Among 11 crystals of three elements, a crystal is sought whose formation energy equals −1.43 eV/atom, within 0.07 eV/atom. Each candidate is calculated in turn with PBEsol in SIESTA. The mean atomic mass is already known for every candidate and is listed below.

```
candidate	structure	mean atomic mass (u)
TiPtSi	Pnma	90.3
CoCu4Pt	R-3m	84.7
CuBiO2	R-3m	76.1
In3As2P	I-4m2	87.5
Ni2AsP	C2/m	55.8
NaNiF3	Cmcm	27.7
Au2PtSn	Heusler	176.9
Ge3Sn4Pb3	Imm2	131.4
CdFeSe2	Cm	81.5
TiNiSi4	R-3m	36.5
InCu9Sn2	P2	77.0
```

Previous results show a trend within crystals of three elements: a higher mean atomic mass mostly goes with a higher formation energy. The search uses this to choose.

Calculation begins with CdFeSe2, which gives −0.11 eV/atom. A lower mean atomic mass is needed after this high result, and NaNiF3, at 27.7 u, is calculated next, giving −2.32 eV/atom. From a straight line through the two latest points, a mean atomic mass of about 49.4 u is expected to meet the target. Next comes Ni2AsP, whose mean atomic mass of 55.8 u is the closest available, with a result of −0.37 eV/atom. A straight line through the last two results places the target at a mean atomic mass of about 40.5 u. Of the remaining candidates, TiNiSi4 comes closest (36.5 u), and it gives −0.40 eV/atom. The search ended without a match. Based on the results gathered and the rule that guided the search, the wanted crystal was expected to have a mean atomic mass between 27.7 u and 36.5 u, yet none of the untried candidates fell within that range. The closest result was that of NaNiF3, at −2.32 eV/atom.